The mean nearest-neighbour distance of KMgH3 (cubic perovskite) is to be brought to 2.1409 Å, within 0.0010 Å, by a suitable choice of strain along [111] under uniaxial stress. The calculations use PET-MAD-S 1.6 in UPET 0.3.1. The choice is limited to -2.25, -1.5, -0.75 and 0 %, since these are the only settings at which runs can be made.

The result of the first run, at 0 %, is 2.1558 Å.
Here the value is too high, and stretching a crystal usually moves its atoms apart. This points to −0.75 % as the next setting, which yields 2.1497 Å.
Drawing a straight line through the two latest points puts the target at roughly −1.83 %. At −1.5 %, the nearest available setting, the result is 2.1437 Å.
The last step went the right way but not far enough, so the next run is at −2.25 %, further on. It gives 2.1378 Å.
Neither of the adjacent settings −2.25 % and −1.5 % gives a result within the tolerance, although the target of 2.1409 Å lies between them. The nearer one is −1.5 %, with 2.1437 Å. If the result varied linearly between them, the target would be reached at about −1.86 %.